## Locating a crystal of specified elastic constant C44 among crystals of space group P-43m

Candidates are drawn from 8 crystals of space group P-43m, and for each in turn the elastic constant C44 is calculated with r2SCAN+D3(BJ) in VASP. The aim is a value of 62.82 GPa, within 5.00 GPa.

Earlier calculations give the volume per atom of every candidate, as set out in the following table.

```
candidate	volume per atom (Å³)
Al4Sb3P	26.64
SnI4	46.63
SnCl4	29.96
Al4As3P	21.95
Al4PN3	12.44
Ga3AlN4	11.08
AlIn3N4	14.02
SnBr4	36.44
```

The choice is guided by earlier results for crystals of space group P-43m, in which a larger volume per atom is mostly accompanied by a lower elastic constant C44. The first candidate is SnCl4, with an elastic constant C44 of 5.97 GPa. The value lies below the target, so Al4As3P, whose volume per atom of 21.95 Å³ is smaller, is calculated next, giving 61.36 GPa. This crystal meets the target within the tolerance and is the one sought, found after two runs.